We search 10 sheets that contain tin for one with an energy above the bulk of 0.31 J/m², allowing 0.01 J/m² either way. Each candidate is calculated on its own, with LDA in SIESTA.

Before we start, it helps to look at the layer spacing of each candidate. These values come from earlier calculations:

| candidate | form | layer spacing (Å) |
|---|---|---|
| ZrSnTe2Se2 | 2 layers | 6.404 |
| Sn3PbO4 | 2 layers | 4.765 |
| Sn2TeSeS2 | 2 layers | 5.871 |
| ZrSnSe2S2 | 2 layers | 5.949 |
| ZrSn2S6 | 2 layers | 5.620 |
| TiSnSe2S2 | 2 layers | 5.777 |
| HfSnSe2S2 | 2 layers | 5.879 |
| PtSnSe2S2 | 3 layers | 5.368 |
| Hf3SnSe8 | 2 layers | 5.993 |
| CdSn5O6 | 2 layers | 4.620 |

Earlier results tell us something useful about sheets that contain tin: when the layer spacing is larger, the energy above the bulk is mostly lower. This guides which candidate we pick.

Our first candidate, HfSnSe2S2, gives 0.26 J/m². To bring the value up, we go to a crystal with a smaller layer spacing: TiSnSe2S2, at 5.777 Å. This gives 0.34 J/m². To bring the value down, we go to a crystal with a larger layer spacing: Sn2TeSeS2, at 5.871 Å. This gives 0.31 J/m². This crystal matches the target of 0.31 J/m², so we are done after three runs.